## Search among crystals that contain magnesium for a crystal with a specified effective hole mass

From 11 crystals that contain magnesium, a crystal with an effective hole mass of 0.265 mₑ, within 0.010 mₑ, was sought. Each candidate was calculated individually with GLLB-SC in GPAW. Prior to these calculations, the structures were relaxed with r2SCAN.

Values of the band gap from earlier calculations are given for all candidates in the table that follows.

```
candidate     structure  band gap (eV)
Mg4SiGeO8          P3m1          7.273
MgCdHgS3           P3m1          1.819
Mg2ZnCdSe2S2       C2/m          1.581
Mg2ZnHgTe3S        Pmm2          1.375
MgZnCd4S6          P3m1          2.748
MgCdHgSe3          P3m1          1.001
MgCd5S6              Cm          2.818
Mg3Zn3Cd2Se8       Cmm2          2.804
Mg3Zn2Pb3S8        C2/m          1.886
MgCdHgTe3          P3m1          0.840
MgSnPbS3           P3m1          0.641
```

Among crystals that contain magnesium, earlier results showed that the effective hole mass was mostly larger where the band gap was larger, and candidates were chosen accordingly.

A first calculation for MgCdHgTe3 yielded an effective hole mass of 0.195 mₑ. The value was below the target. A crystal with a larger band gap, MgCdHgSe3 at 1.001 eV, was calculated next and yielded 0.268 mₑ. This crystal was therefore the one sought, and the search ended.